Selecting from crystals of three elements by density

Which of the 13 crystals of three elements has a density of 7.145 g/cm³, within 0.300 g/cm³? We calculate the density of one candidate after another with r2SCAN+rVV10+SOC in the unnamed plane-wave code. What we know beforehand is the mean atomic mass of every candidate, listed here:

```
candidate  structure  mean atomic mass (u)
NbSiC2        P6_3mc                 36.25
CaSnF6         Fm-3m                 34.10
TaWN2           P3m1                 98.20
Al3Co2Ru      P4/mmm                 49.98
La2GaIn       P4/mmm                115.59
TiTaN         P4/nmm                 80.94
AlGa2N3         Imm2                 34.74
NiPdSi2         Pmm2                 55.32
InAg2Au       P4/mmm                131.88
LaSc2N3        P-3m1                 45.14
ZrTaN         P4/nmm                 95.39
InAg2Ge       P4/mmm                100.80
Sn3TeSe5          R3                 97.62
```

Among crystals of three elements, a higher mean atomic mass has mostly gone together with a higher density in earlier results. This trend, which we apply only within crystals of three elements, guides our choice.

The first candidate is ZrTaN, whose density comes out at 11.043 g/cm³. That is too high, so the next candidate should have a lower mean atomic mass: NiPdSi2, with 55.32 u, which gives 7.234 g/cm³. This crystal satisfies the target of 7.145 g/cm³, which ends the search.